**Searching crystals of space group I4/mmm for a given shear modulus**

The task is to find, among 12 crystals of space group I4/mmm, a crystal with a shear modulus of 26.66 GPa within 5.00 GPa. We use PET-OMAD-S in UPET and treat the candidates one by one. For each candidate, the volume per atom is already known from previous calculations. The table collects these values.

| candidate | volume per atom (Å³) |
|---|---|
| TaNb2P3 | 16.020 |
| YSc2AlN4 | 11.398 |
| HfTi2N3 | 10.114 |
| TaMo2 | 16.010 |
| Sc4AlN5 | 10.655 |
| YSc2GaN4 | 11.657 |
| YSc2N3 | 12.282 |
| TaGa3 | 15.399 |
| Al2Cu | 14.129 |
| Pb5SeS4 | 26.288 |
| Ta3W2C5 | 10.682 |
| YSc2InN4 | 12.359 |

The choice of the next candidate follows a trend seen in earlier results for crystals of space group I4/mmm: a larger volume per atom mostly comes with a lower shear modulus.

1. The search starts with TaMo2. Its shear modulus is 83.68 GPa.
2. Since the result exceeds the target, the next candidate has a larger volume per atom. We take TaNb2P3 (16.020 Å³) and find 49.24 GPa.
3. We are above the target and move to Pb5SeS4, whose volume per atom of 26.288 Å³ is larger. This gives 24.45 GPa.

With this crystal the search reaches its goal. It takes three runs in all.